We seek, among 8 crystals that contain oxygen, one with a density of 6.6 g/cm³ (tolerance 0.1 g/cm³). Candidates are calculated one by one with RPBE+D3(BJ) in VASP. The candidates are listed below with their mean atomic mass, which is known beforehand.

| candidate | structure | mean atomic mass (u) |
|---|---|---|
| HfO2 | rutile | 70 |
| MnO | WC type | 35 |
| FeO | rock salt | 36 |
| SnO2 | P4_2/mnm | 50 |
| Cu2O | Pn-3m | 48 |
| CdO | rock salt | 64 |
| BaTiO3 | cubic perovskite | 47 |
| MgO | rock salt | 20 |

In earlier results for crystals that contain oxygen, the mean atomic mass and density mostly rise together, a higher mean atomic mass going with a higher density. This shapes the choice.

First, FeO: 6.3 g/cm³. Too low, so BaTiO3 is tried next, with its higher mean atomic mass of 47 u. Result: 6.7 g/cm³. This is the crystal we were looking for, so the search ends here.